Biaxial strain in the (110) plane required for a target mean nearest-neighbour distance in InTlTe2 (I4/mcm)

Calculations with LDA in Quantum ESPRESSO determine the biaxial strain in the (110) plane at which InTlTe2 (I4/mcm) has a mean nearest-neighbour distance of 2.9815 Å, to within 0.0008 Å. Runs are available only at -1, 0, +1 and +2 %.

First run, at 0 %: 2.9776 Å. Current result: too low. Because stretching a crystal usually moves its atoms apart, the search moves to +2 %. Result: 2.9819 Å. This is within tolerance. The search ends.